For Mg3Al2O6 (R3m), which biaxial strain in the (0001) plane brings the strain normal to the plane to -0.6 %, within 0.1 %? We calculate it with rigid-ion Morse, using LAMMPS. The available runs are at -1.6, -0.8, +0.8 and +1.6 % only.

We start at -1.6 % and get 1.2 %. The value so far is too high. Since a crystal that is stretched in a plane usually gets thinner across it, the next setting to try is -0.8 %, and it gives 0.6 %. Drawing a line through the last two points puts the target near +0.80 %. We take +0.8 %, the closest option, and get -0.6 %. This is close enough to -0.6 %, within the tolerance. The search ends after three runs.

Here are all of those runs together, in the order we ran them.

\begin{tabular}{lr}
\hline
strain (\%) & normal strain (\%) \\
\hline
-1.6 & 1.2 \\
-0.8 & 0.6 \\
0.8 & -0.6 \\
\hline
\end{tabular}